# Screening crystals of space group Pm by band gap

I wanted to find, among 17 crystals of space group Pm, one with a band gap of 0.38 eV give or take 0.03 eV. Each candidate was calculated in turn with PBE in GPAW 26.7.0. The structures were relaxed beforehand with rev-vdW-DF2, not with the method used for these values.

These are the candidates and their mean atomic mass, which I already had.

| candidate | mean atomic mass (u) |
|---|---|
| ReTeS | 115.29 |
| WMo3Te5S3 | 100.49 |
| Sn2Pb2Se3S | 115.10 |
| GeSnSeS | 75.59 |
| Ge3SnSe2S2 | 69.83 |
| Ge2Sn2TeSe3 | 93.40 |
| WMoTe2Se2 | 115.49 |
| ZrPbSeS2 | 88.30 |
| Ge6Sn2Se5S3 | 72.76 |
| Mo4Te6SeS | 105.04 |
| Ti4Te6SeS | 89.01 |
| SnPb3TeSe3 | 138.10 |
| WSiP2O8 | 33.49 |
| MoTeS | 85.20 |
| GeBiSbTe4 | 130.54 |
| PtSnSe3S | 97.13 |
| Re4Te5Se3 | 134.98 |

Among crystals of space group Pm, a higher mean atomic mass has mostly gone with a smaller band gap in earlier results. I relied on that when picking candidates. First I calculated GeBiSbTe4 and got 0.30 eV. That is too low. The next candidate has a lower mean atomic mass. It is WMoTe2Se2, at 115.49 u, and it gives 0.00 eV. That result for WMoTe2Se2 goes against the trend, so the mean atomic mass alone doesn't decide it. I continued from this point. To bring the value up, MoTeS is chosen for its lower mean atomic mass (85.20 u). Result: 0.39 eV. So this crystal is the answer, after three runs.